The strain along [010] under uniaxial stress at which the uniaxial stress of BaSrCl2F2 (Imma) reaches -0.6 GPa within 0.1 GPa is sought. It is determined by PET-MAD-S 1.6 calculations with UPET. The settings available for runs are limited to -1, -0.5, +0.5 and +1 %.

A first run is made at +0.5 %, giving 0.3 GPa. It is known that more stretching needs more tensile stress. With the current value too high, -0.5 % was therefore chosen next, and -0.3 GPa was obtained. Linear estimation from the last two runs gives about -1.00 %. The run is made at -1 %, the closest available, with the result -0.6 GPa. With this, -0.6 GPa is matched within the tolerance after three runs, and the search is closed.